Task: find which of 13 crystals of four elements has an effective hole mass of 0.53 mₑ, within 0.08 mₑ. The effective hole mass is calculated for one candidate at a time with PBEsol in VASP.

Each candidate's minimum direct gap, as obtained in earlier calculations, is given here.

```json
[
  {"candidate": "B5SbAs2P2 (R3m)", "minimum direct gap (eV)": 1.7},
  {"candidate": "BaZn2AsP (P3m1)", "minimum direct gap (eV)": 0.5},
  {"candidate": "AlIn2AsP2 (I-4m2)", "minimum direct gap (eV)": 0.9},
  {"candidate": "AlGaIn2O6 (R-3)", "minimum direct gap (eV)": 2.0},
  {"candidate": "Al4SbAs2P (P-42m)", "minimum direct gap (eV)": 0.5},
  {"candidate": "K4ScTaCl12 (R-3m)", "minimum direct gap (eV)": 1.6},
  {"candidate": "Mg3CdTe2Se2 (Pm)", "minimum direct gap (eV)": 1.1},
  {"candidate": "Al4Ga4SbAs7 (Pm)", "minimum direct gap (eV)": 0.4},
  {"candidate": "MgZnHF3 (Cmcm)", "minimum direct gap (eV)": 5.2},
  {"candidate": "Ti4PdPt3Sn4 (P-43m)", "minimum direct gap (eV)": 0.8},
  {"candidate": "SiGe2SnO8 (C2/m)", "minimum direct gap (eV)": 1.8},
  {"candidate": "MgTaVO6 (Cm)", "minimum direct gap (eV)": 2.4},
  {"candidate": "AlGaIn3P5 (R3m)", "minimum direct gap (eV)": 0.8}
]
```

In earlier results on crystals of four elements, minimum direct gaps and effective hole masses mostly rise together, a larger minimum direct gap going with a larger effective hole mass. The search relies on this.

The first candidate is B5SbAs2P2, with an effective hole mass of 0.31 mₑ. Too low. A candidate with a larger minimum direct gap is next, AlGaIn2O6 (2.0 eV), which gives 1.43 mₑ. A straight line through the last two results puts the target at a minimum direct gap of about 1.8 eV. Of the remaining candidates, SiGe2SnO8 comes nearest (1.8 eV) and gives 1.34 mₑ. The search ended without a match. Based on the results so far and the search rule, the wanted crystal should have a minimum direct gap between 1.7 eV and 1.8 eV, but no untried candidate falls in that range. The closest result was that of B5SbAs2P2, at 0.31 mₑ.